Using PBEsol in VASP 6.6.1, the biaxial strain in the (001) plane was adjusted from run to run to bring the volume per atom of Si4GeSn (Imm2) to 22.98 Å³, within 0.02 Å³. The available settings are limited to 0, +0.5, +1 and +1.5 %.

Run 1 is at 0 % and gives 22.58 Å³. The value so far is too low. Since stretching a crystal usually gives it more volume, the next run used +0.5 %, which gave 22.72 Å³.

Drawing a straight line through the last two results puts the target near +1.43 %. At +1.5 %, the nearest setting available, the value is 22.97 Å³. This is within the tolerance of the target, so the search ends here.

For reference, the runs are summarised below in the order in which they were performed.

\begin{tabular}{lr}
\hline
strain (\%) & volume per atom (Å³) \\
\hline
0 & 22.58 \\
0.5 & 22.72 \\
1.5 & 22.97 \\
\hline
\end{tabular}